For In2Si2O7 (C2/m), the mean nearest-neighbour distance depends on biaxial strain in the (001) plane. The aim is a value of 1.7277 Å, within 0.0005 Å. The calculations are done with PBEsol in VASP. The settings at which a calculation may be performed are restricted to -2, -1, 0, +1 and +2 %.

A first calculation at +2 % gives 1.7294 Å. So far the result was too high. It is known that stretching a crystal usually moves its atoms apart. That pointed to 0 % as the next setting. The run gave 1.7240 Å. A linear estimate puts the target near +1.4 %. The nearest setting available is +1 %. There the result is 1.7267 Å. The available settings cannot reach 1.7277 Å. The target lies between the results of the neighbours +1 % and +2 %. Each result is outside the tolerance. The nearer one belongs to +1 %: 1.7267 Å. On a straight line, the target would be reached at about +1.4 %.